A worked example: the minimum optical phonon frequency of Al4AsP3 (Amm2) as a function of the biaxial strain in the (001) plane

Using PET-OMat-S in UPET, we will search for the biaxial strain in the (001) plane at which the minimum optical phonon frequency of Al4AsP3 (Amm2) comes to 71.13 cm⁻¹, allowing a deviation of 0.60 cm⁻¹. For this question, the allowed settings are -3.6, -2.4, -1.2 and 0 %. A run at any other setting is not possible.

The first calculation, at 0 %, gives 81.55 cm⁻¹. Because we started at an extreme setting and the result was too high, there is only one direction left to go. Next comes -1.2 %, which gives 76.32 cm⁻¹. Using a straight line through the two latest results, the estimate is about -2.4 %. The closest setting we can use is -2.4 %, and it yields 70.95 cm⁻¹. Here the result matches the target of 71.13 cm⁻¹ within the tolerance, and the search ends.